For 10 crystals of space group R-3 that contain oxygen, the question is which one has a band gap of 3.61 eV within 0.10 eV. Runs use HSEsol with VASP 6.6.1, one crystal at a time. Structures used here come from an earlier relaxation with PBEsol.

Known values of mean atomic mass for all candidates:

| candidate | mean atomic mass (u) |
|---|---|
| CrIn6O12 | 49.10 |
| BaZrB2O6 | 34.62 |
| La2ScAlO6 | 44.58 |
| BaTiB2O6 | 30.28 |
| MgSnO3 | 38.20 |
| In6MoO12 | 51.41 |
| In6WO12 | 56.04 |
| La2SnPbO6 | 69.97 |
| In6TeO12 | 53.08 |
| SnPbBi2O6 | 83.99 |

Among crystals of space group R-3 that contain oxygen, a higher mean atomic mass has mostly gone with a smaller band gap in earlier results. The choice of the next candidate relies on this, within crystals of space group R-3 that contain oxygen only.

1. The search begins with SnPbBi2O6, whose band gap comes out at 2.62 eV.
2. The next candidate, La2SnPbO6, has a lower mean atomic mass of 69.97 u and gives 3.35 eV.
3. Too low: the search moves to a lower mean atomic mass, choosing In6WO12 (56.04 u). The result is 3.60 eV.

The value lies within the tolerance, so this crystal is the answer to the search.